For Si3Ge2 (R3m), the shear strain between [11-20] and [0001] is varied until the mean nearest-neighbour distance lies within 0.0006 Å of 2.3860 Å. The mean nearest-neighbour distance at each setting is calculated with PET-MAD-S 1.6 in UPET. Runs are available only at 0, +1.2, +2.4 and +3.6 %.

At 0 %, the starting point, the result is 2.3870 Å.

With the first run at an end of the range and its result too high, the remaining candidates lie on one side. +2.4 % is run next and gives 2.3813 Å.

Since the runs at 0 % and +2.4 % bracket the target, +1.2 % is tried next and gives 2.3842 Å.

No setting meets the target. The neighbours 0 % and +1.2 % bracket 2.3860 Å without either falling within the tolerance. 0 % comes closest, at 2.3870 Å, and linear interpolation places the target near +0.4 %.